# Screening crystals that contain aluminium by minimum direct gap

The question is which of 10 crystals that contain aluminium has a minimum direct gap of 0.513 eV, within 0.100 eV. The minimum direct gap is calculated with PBEsol+D3(BJ)-ATM in the unnamed code, one candidate at a time. The following table gives, for each candidate, the formation energy obtained in earlier calculations.

| candidate | formation energy (eV/atom) |
|---|---|
| YAlO3 (R-3c) | -3.477 |
| LiAlO2 (R-3m) | -2.866 |
| LiAlO2 (P4_12_12) | -2.787 |
| YAlO3 (I4/mcm) | -3.458 |
| YAlO3 (cubic perovskite) | -3.377 |
| YAlO3 (Imma) | -3.478 |
| AlGaIn2O6 (P-6m2) | -2.107 |
| AlGaIn2S6 (P-6m2) | -0.755 |
| Al4GaAs4P (R3m) | -0.377 |
| Al3AsP2 (P3m1) | -0.466 |

The choice is guided by earlier results for crystals that contain aluminium, in which the minimum direct gap mostly falls as the formation energy rises.

The crystal AlGaIn2O6 comes first, and its minimum direct gap turns out to be 2.223 eV. As the result is too high, the search moves to a higher formation energy and takes AlGaIn2S6 (-0.755 eV/atom), which comes out at 0.513 eV. This meets the target of 0.513 eV within the tolerance, so this crystal is the match, after two runs.